The question is which of 12 crystals of space group P3m1 has an effective hole mass of 0.169 mₑ, within 0.040 mₑ. We calculate the effective hole mass one candidate at a time with PBEsol in GPAW. The minimum direct gap for each candidate is already known from earlier calculations:

```
candidate,minimum direct gap (eV)
MgZnCd2Se4,0.84
Zn6Te2SeS3,0.33
MgCd2Se3,0.95
Al3AsP2,2.34
Zn3Be3Se5S,2.04
Al7InN8,1.42
CsHfTlF6,5.85
ZnS,2.10
ZnCd3Se4,0.57
MgZnGe2O4,1.01
LiAg2BrCl2,1.67
MgZnPbS3,1.52
```

Among crystals of space group P3m1, those with a larger minimum direct gap mostly have a larger effective hole mass as well, judging by earlier results. That shapes which candidate we try. The first candidate is LiAg2BrCl2, and its effective hole mass comes out at 0.742 mₑ. Since the value is too high, we try ZnCd3Se4, which has a smaller minimum direct gap of 0.57 eV. Result: 0.174 mₑ. The search is done, since this crystal is the match. Total: two runs.